The task is to find, among 11 crystals of four elements, the one with a net spin moment per atom of 1.75 μB within 0.07 μB. Calculations with rSCAN in VASP 6.6.1 treat the candidates one by one. The geometries rest on a prior relaxation with r2SCAN, a different method from the one used for the values. The table below lists the density of states near the Fermi level for each candidate, taken from earlier calculations.

```
candidate           DOS within 0.2 eV of the Fermi level (states/eV per atom)
ZrCr2MoN4 (P3m1)                                                          0.4
AlRuBi2O6 (R-3m)                                                          0.3
MnFeNiPt (P4mm)                                                           0.8
RbV2BiO6 (I-42m)                                                          0.3
SrMnInO4 (I4mm)                                                           0.2
SrCrInO4 (I4mm)                                                           0.1
FeRuBi2O6 (R-3m)                                                          0.3
In2CuGeO6 (P-6m2)                                                         0.1
Sr2ZrRuO6 (P4/mmm)                                                        0.2
Fe5Ni2Pd2Pt (P4mm)                                                        0.7
Ba2TaRuO6 (P4/mmm)                                                        0.2
```

Among crystals of four elements, a higher density of states near the Fermi level mostly goes with a larger net spin moment per atom, according to earlier results. The search uses this to choose candidates.

Starting with ZrCr2MoN4, the search obtains 0.71 μB.

That is too low, so the next candidate has a higher density of states near the Fermi level: Fe5Ni2Pd2Pt, with a density of states near the Fermi level of 0.7 states/eV per atom. It gives 1.76 μB.

This crystal meets the target of 1.75 μB, so no further candidate follows.